### A target band gap sought across crystals of three elements

This record addresses the following question: which of 11 crystals of three elements has a band gap of 2.979 eV, within 0.100 eV? The band gap is calculated for one candidate at a time with r2SCANh in VASP 6.6.1. The candidates and their known mean atomic mass are as follows.

| candidate | structure | mean atomic mass (u) |
|---|---|---|
| NaGaSe2 | I-42d | 63 |
| In2AsP | P-4m2 | 84 |
| Mg3ZnTe4 | P-43m | 81 |
| LiBS2 | I-42d | 20 |
| TiZnO3 | R-3 | 32 |
| HfZnO3 | R-3 | 58 |
| GaAgSe2 | I-42d | 84 |
| MgMoN2 | P6_3/mmc | 37 |
| NbRuBi | half-Heusler | 134 |
| LaSiO | R-3m | 61 |
| KNbO3 | R3m | 36 |

Earlier results for crystals of three elements show that those with a higher mean atomic mass mostly have a smaller band gap. This guides the choice of the next candidate. The first candidate is GaAgSe2, with a band gap of 1.432 eV. This result is too low. A crystal with a lower mean atomic mass is therefore next. This is HfZnO3, with a mean atomic mass of 58 u. It gives 5.602 eV. The straight line through the two most recent results reaches the target at a mean atomic mass of about 74 u. Mg3ZnTe4, whose mean atomic mass of 81 u is nearest, yields 2.929 eV. The search therefore ends with this crystal, having required three runs in total.